Which of 15 crystals with the cubic perovskite structure has a longitudinal speed of sound of 5.814 km/s, within 0.080 km/s? You calculate the longitudinal speed of sound for one candidate at a time with r2SCAN in GPAW 26.7.0.

The table gives the mean atomic mass, already known, for every candidate.

| candidate | mean atomic mass (u) |
|---|---|
| CsHgCl3 | 88 |
| CsGeBr3 | 89 |
| CsPbBr3 | 116 |
| CsGeCl3 | 62 |
| RbPbI3 | 135 |
| CsCdBr3 | 97 |
| CsPbI3 | 144 |
| CsGeI3 | 117 |
| KPbCl3 | 71 |
| CsPbCl3 | 89 |
| CsSnCl3 | 72 |
| BaTiSe3 | 84 |
| CsSnI3 | 126 |
| BaTiS3 | 56 |
| CsCdI3 | 125 |

Among crystals with the cubic perovskite structure, those with a higher mean atomic mass mostly have a lower longitudinal speed of sound in earlier results, and this guides our choice. You start with BaTiSe3, which gives 4.458 km/s. Since the value falls short of the target, BaTiS3 comes next, with a lower mean atomic mass of 56 u. It gives 5.801 km/s. That matches the target of 5.814 km/s, and the search ends after two runs.